## Searching films that contain magnesium for a target ionisation energy

Using HSE06 in VASP 6.6.1, we look through 10 films that contain magnesium one by one for an ionisation energy of 6.6 eV, within 0.1 eV. The geometries used here come from an earlier relaxation with PBEsol. The table below lists the band gap for each candidate, taken from earlier calculations.

```
candidate        crystal structure                    film  band gap (eV)
Mg5Se2S3(010)                   Cm                   8.2 Å           4.01
Mg5SeS4(11-20)                 R3m                   6.0 Å           3.86
MgZn2S3(11-20)                P3m1                   3.9 Å           4.06
MgZnHg3Te5(100)               Imm2                   9.1 Å           1.72
MgSnO3(11-20)                  R-3                   7.9 Å           2.88
KMg3In2Bi3(100)                  –  7 Å, In at the surface           0.50
MgO(001)                 rock salt                  16.8 Å           5.03
Mg4ZnO5(100)                     –  9 Å, Mg at the surface           1.21
MgSnN2(11-20)                  R3m                   3.4 Å           2.24
Mg3ZnO4(11-20)                R-3m                   6.0 Å           2.94
```

Earlier results for films that contain magnesium show that those with a larger band gap mostly have a higher ionisation energy, which guides the choice. For Mg5Se2S3(010), the first candidate, the calculated ionisation energy is 7.0 eV. Too high, then, so we look for a smaller band gap and pick Mg5SeS4(11-20) (3.86 eV). The result is 6.6 eV. That makes this the crystal we were after, and the search is complete.